# Zr2CoAg (Amm2): the biaxial strain in the (010) plane needed for a wanted volume per atom

I search for the biaxial strain in the (010) plane that brings the volume per atom of Zr2CoAg (Amm2) to 18.53 Å³ ± 0.01 Å³, calculating with PET-OMat-S in UPET. Available settings: -1.5, -1, -0.5 and 0 %. Calculations at other settings are not possible.

The first run, at 0 %, gives 18.59 Å³. The value so far is too high. Since stretching a crystal usually gives it more volume, I moved to -1 %, which gives 18.52 Å³. This result lies within the tolerance of the target, and I stop after two runs. Between the runs, an interpolation puts the exact value of 18.53 Å³ at about -0.857 %.